The target here is a lattice thermal conductivity at 300 K of 17 W/(m K) for ScGaN2 (R-3m), accepted within 1 W/(m K). Runs at different values of the pressure are calculated with PET-OMat-S in UPET 0.3.1 until one meets it. Runs are available only at the following settings: 0, 4, 8 and 16 GPa.

A first run is made at 4 GPa. It gives 10 W/(m K). The value is too low. Since one run alone does not tell which direction raises it, a second run follows at 8 GPa, giving 13 W/(m K). A linear estimate from the last two results places the target near 13.3 GPa. The next run is therefore at 16 GPa, the closest setting available, and it gives 20 W/(m K). No available setting meets the tolerance. The neighbouring settings 8 GPa and 16 GPa give results on either side of 17 W/(m K), and of the two, 16 GPa comes closest with 20 W/(m K). Interpolating linearly between them places the target near 12.6 GPa.

All of the runs from the steps above are collected here in the order they were carried out.

<table>
<tr><th>pressure (GPa)</th><th>lattice thermal conductivity at 300 K (W/(m K))</th></tr>
<tr><td>4</td><td>10</td></tr>
<tr><td>8</td><td>13</td></tr>
<tr><td>16</td><td>20</td></tr>
</table>